Calculations with PET-MAD-S 1.6+D3(BJ) in UPET are used to find the biaxial strain in the (100) plane at which BiSbTe2Se (C2/m) has a volume per atom of 32.058 Å³. A deviation of up to 0.080 Å³ is accepted. Runs can only be done at -3, -1.5, 0, +1.5 and +3 %.

A first run at 0 % gives 31.917 Å³. So far the result is too low. It is known that stretching a crystal usually gives it more volume. This points to +3 % as the next setting, which gives 32.709 Å³. The target lies between the results at 0 % and +3 %, so the next run is at +1.5 %, between them. It gives 32.313 Å³. The target of 32.058 Å³ falls between two neighbouring settings, 0 % and +1.5 %. Neither result is close enough. The closer of the two is 0 %, which gives 31.917 Å³. Drawing a straight line between the results, the target corresponds to about +0.5 %.